## Adjusting strain along [11-20] under uniaxial stress to reach a target volume per atom in HgSnN2 (R3m)

The aim is to find the strain along [11-20] under uniaxial stress at which the volume per atom of HgSnN2 (R3m) reaches 16.317 Å³, within 0.008 Å³, using PBEsol calculations in VASP 6.6.1. We can run the calculations at -2.4, -1.2, 0, +1.2 and +2.4 %, and at no other settings.

A first run at 0 % comes out at 16.249 Å³. Our value at this stage is too low, and stretching a crystal usually gives it more volume. The next setting is therefore +1.2 %, with a result of 16.286 Å³. A straight line through the last two runs reaches the target at about +2.2 %. The nearest available setting is +2.4 %, which gives 16.314 Å³. This lies within the tolerance, so the search ends here.

Below, the runs described in this report are given in the order in which they were performed.

```
strain (%)  volume per atom (Å³)
0                         16.249
1.2                       16.286
2.4                       16.314
```